Among 13 crystals of space group C2 that contain oxygen, we look for one with a minimum direct gap of 3.528 eV, within 0.100 eV, calculating each candidate separately with LDA in GPAW 26.7.0. The structures used here come from an earlier relaxation with PBEsol.

Already available for all candidates is the mean atomic mass, shown in the table.

| candidate | mean atomic mass (u) |
|---|---|
| K4TiCO6 | 26.02 |
| Si3PbO8 | 34.95 |
| ZrHfO4 | 55.62 |
| Si2CO6 | 18.24 |
| Si3GeO8 | 23.74 |
| Lu2NbVO8 | 51.81 |
| AuSbP2O7 | 44.79 |
| GeSnO4 | 42.56 |
| AuBiP2O7 | 52.72 |
| Ti4GeSnO12 | 31.93 |
| Si2GeO6 | 24.98 |
| Si3SnO8 | 27.58 |
| HfTi2O6 | 41.14 |

Within crystals of space group C2 that contain oxygen, those with a higher mean atomic mass have mostly shown a smaller minimum direct gap in earlier results, and this guides the search.

We start with AuSbP2O7, which gives 2.268 eV. This is too low, so a crystal with a lower mean atomic mass is tried next: Si3PbO8, whose mean atomic mass is 34.95 u. It gives 1.930 eV. Contrary to the rule of thumb, Si3PbO8 took the value further from the target. The mean atomic mass is clearly not all that counts, and the search continues. To bring the value up, the search moves to a lower mean atomic mass. With 23.74 u, Si3GeO8 is chosen, and it gives 4.668 eV. Next comes Si3SnO8, whose mean atomic mass of 27.58 u is closest to the linear estimate of 28.41 u. Its result is 3.417 eV. A linear estimate based on the last two results points to a mean atomic mass of about 27.24 u, and K4TiCO6, the nearest remaining candidate at 26.02 u, yields 3.527 eV. With this result, the search has found its crystal after five runs.